The task: among 14 crystals of two elements, find one with an elastic constant C44 of 24.06 GPa, within 5.00 GPa. Each candidate takes a HISS calculation in the unnamed plane-wave code, run one after another.

From earlier calculations we already know the volume per atom for each candidate:

\begin{tabular}{lrr}
\hline
candidate & structure & volume per atom (Å³) \\
\hline
ZnS & wurtzite & 19.6 \\
NbAu3 & P4/mmm & 17.3 \\
Pt3Re & I4/mmm & 14.6 \\
In2Rh & antifluorite & 20.8 \\
NiMo3 & Pm-3n & 14.0 \\
NiSi2 & fluorite & 12.7 \\
Cd2Si & antifluorite & 21.9 \\
ScCo & CsCl type & 14.8 \\
Y2C & R-3m & 23.1 \\
Lu2C & R-3m & 20.9 \\
NiGe2 & fluorite & 15.0 \\
Au3N & ReO3 type & 19.4 \\
TaPd & P4/nmm & 16.2 \\
Na3P & ReO3 type & 41.1 \\
\hline
\end{tabular}

We can use a trend from earlier results: in crystals of two elements, a larger volume per atom usually comes with a lower elastic constant C44.

Starting with ScCo, we get an elastic constant C44 of 108.77 GPa. This lies above the target. A crystal with a larger volume per atom comes next, namely Y2C (23.1 Å³), and the result is 23.81 GPa. That is close enough to the target of 24.06 GPa, so this crystal is the answer.